Which of 13 crystals that contain cobalt has a volume per atom of 13.91 Å³, within 0.20 Å³? The volume per atom is calculated with PBEsol in VASP, one candidate at a time. The mean atomic mass of each candidate is already known and is listed below.

| candidate | structure | mean atomic mass (u) |
|---|---|---|
| Li2MnCoO4 | I-4m2 | 24.0 |
| VCoB2 | I-4m2 | 32.9 |
| Co7Rh | C2/m | 64.4 |
| CoPt | R-3m | 127.0 |
| Co2NCl | P-4m2 | 41.8 |
| NbCo2Mo | P4mm | 76.7 |
| Mg2CdCoO4 | Pm | 35.5 |
| Al8CoRh2IrRu4 | Cmmm | 67.3 |
| Co3Au3Ru2 | P4mm | 121.2 |
| Li2AlCoO4 | C2/m | 20.5 |
| FeCoBi2O6 | C2/m | 62.9 |
| MnAl2CoPt4 | R-3m | 118.5 |
| CoCu2RhIr2 | Pmm2 | 112.2 |

Previous results for crystals that contain cobalt relate the two properties. Those with a higher mean atomic mass mostly have a larger volume per atom, and this directs the choice. CoCu2RhIr2 is calculated first and gives a volume per atom of 12.61 Å³. Since the value is too low, the search moves to a higher mean atomic mass. Co3Au3Ru2, with 121.2 u, gives 13.79 Å³. The search is complete. This crystal is the one that was looked for.